A target minimum direct gap among crystals of four elements

Which of 10 crystals of four elements has a minimum direct gap of 0.5 eV, within 0.1 eV? We calculate the minimum direct gap for one candidate at a time with MS0 in VASP. The crystal structures had been relaxed with HSE06 before these calculations.

The mean atomic mass of each candidate is already known and is listed below.

| candidate | mean atomic mass (u) |
|---|---|
| ZnInAsTe (R3m) | 95.68 |
| Zn2GaAgSe4 (I-42m) | 78.03 |
| BeAg2SnS4 (I-4) | 58.96 |
| AlCdAgTe3 (Cm) | 105.01 |
| InAg2BS4 (I-4) | 58.70 |
| ScHfTaO6 (P4_2nm) | 55.60 |
| Ga4CdSb4S (R3m) | 91.04 |
| Li8SnPbO8 (Amm2) | 28.30 |
| Mg2CdSeS2 (Cmc2_1) | 50.69 |
| Cs2NiBrCl5 (I4mm) | 64.63 |

Earlier results for crystals of four elements show that those with a higher mean atomic mass mostly have a smaller minimum direct gap, and we use this to guide the choice. Our first choice is Li8SnPbO8. Its minimum direct gap is 2.5 eV. The value is too high. Cs2NiBrCl5 has a higher mean atomic mass, namely 64.63 u, so it comes next, giving 1.2 eV. From the last two results, a straight line reaches the target at a mean atomic mass of about 84.19 u. We take Zn2GaAgSe4 (78.03 u), the nearest remaining candidate, and get 1.1 eV. To bring the result down, we choose ZnInAsTe, whose mean atomic mass is higher at 95.68 u. The calculation gives 0.4 eV. So this is the crystal in question, and no further candidates need to be checked.